This section records a search among 12 elemental crystals for one with a degree of spin polarisation near the Fermi level of 62.3 %, within 2.0 %. Each candidate was calculated in turn with r2SCAN in VASP 6.6.1.

Earlier calculations give the mean nearest-neighbour distance of all candidates, as listed below.

| candidate | mean nearest-neighbour distance (Å) |
|---|---|
| Ni (P6_3/mmc) | 2.458 |
| Ir (bcc) | 2.686 |
| Mn (bcc) | 2.410 |
| Co (hcp) | 2.461 |
| Fe (bcc) | 2.477 |
| Rh (bcc) | 2.648 |
| Tm (hcp) | 3.586 |
| Co (Fd-3m) | 2.416 |
| Co (fcc) | 2.485 |
| Co (bcc) | 2.424 |
| Ni (hcp) | 2.443 |
| Ni (fcc) | 2.459 |

I relied on a trend seen in earlier results for elemental crystals: where the mean nearest-neighbour distance is larger, the degree of spin polarisation near the Fermi level mostly falls. My first calculation was for Rh. The result is 35.9 %. Too low, so I looked for a smaller mean nearest-neighbour distance and took Mn (2.410 Å). The result is 76.3 %. A straight line through the last two results puts the target at a mean nearest-neighbour distance of about 2.492 Å. Of the remaining candidates, Co (fcc) comes closest (2.485 Å), and it gives 61.0 %. This crystal is the one I was looking for.